## Which biaxial strain in its plane gives ZrTiSn2S8 (single layer) the wanted ionisation energy

The ionisation energy of ZrTiSn2S8 (single layer) was to be brought to 6.969 eV, within 0.009 eV, by choosing the biaxial strain in its plane. Each run used r2SCAN in VASP. The geometries came from an earlier relaxation with PBEsol. Runs were possible only at 0, +0.75, +1.5 and +3 %.

At 0 %, the first run gave 6.885 eV. An initial value below the target, obtained at the limit of the range, left settings on only one side to try. Next was +0.75 %: 6.941 eV.

The value approached the target without reaching it, so +3 % was tried next. It returned 7.061 eV. A straight line through the last two runs reached the target at about +1.28 %. The nearest available setting, +1.5 %, gave 6.988 eV. No setting met the tolerance. The target of 6.969 eV lay between the results for +0.75 % and +1.5 %, two neighbouring settings, but neither result came within the tolerance. The closest was +1.5 %, at 6.988 eV. A linear interpolation between the two results reached the target at about +1.20 %.